Using PBEsol in the unnamed code, we searched for the biaxial strain in the (0001) plane at which the mean nearest-neighbour distance of Si3GeSn4 (R3m) came to 2.5485 Å, within 0.0007 Å. We were able to run the calculations at -1, -0.5, 0, +0.5 and +1 % and at no other settings.

At 0 %, the first calculation gave 2.5547 Å.

At this point the value was too high. From physics, stretching a crystal usually moves its atoms apart. Following this, -1 % was run next and gave 2.5485 Å.

The result was within the tolerance, and the search ended here after two runs.